## Selecting from crystals of space group C2 by transverse speed of sound

The question here is which of the 14 crystals of space group C2 comes to a transverse speed of sound of 3.01 km/s, to within 0.10 km/s. Calculations are done one candidate at a time, with SevenNet-l3i5 in SevenNet. The candidates and their previously known mean atomic mass are listed here.

\begin{tabular}{lr}
\hline
candidate & mean atomic mass (u) \\
\hline
ScGaSi2O7 & 25.7 \\
Sb2AsPO10 & 36.4 \\
TaNbCN & 75.0 \\
Si2Te3S & 78.5 \\
YTiTa2O8 & 52.2 \\
CdAu3P6 & 88.9 \\
Lu2TaNbO8 & 62.6 \\
ScAlSi2O7 & 21.8 \\
Cd2Si2Sb3As & 90.1 \\
ScInSi2O7 & 29.8 \\
Ga2In3As5 & 85.9 \\
LaLuNb2O8 & 52.3 \\
TiGe2O6 & 32.1 \\
K4ZrHfF12 & 36.3 \\
\hline
\end{tabular}

Earlier work on crystals of space group C2 suggests that their mean atomic masses and transverse speeds of sound mostly move in opposite directions, a higher mean atomic mass going with a lower transverse speed of sound. That guided the selection here.

1. Starting with Ga2In3As5, the calculated transverse speed of sound is 2.19 km/s.
2. Too low. Moving to a lower mean atomic mass, the search takes Lu2TaNbO8, at 62.6 u, which returns 2.74 km/s.
3. Taking the last two results as points on a straight line places the target at a mean atomic mass near 51.2 u. With 52.2 u, YTiTa2O8 is the nearest remaining candidate. It gives 2.54 km/s.
4. Contrary to the rule of thumb, YTiTa2O8 ended up further from the target. Evidently mean atomic mass is not all that counts. The search goes on. With the result too low, the next choice is Sb2AsPO10, which has a lower mean atomic mass (36.4 u). The calculation gives 3.07 km/s.

This crystal is therefore the one sought, and the search ends here.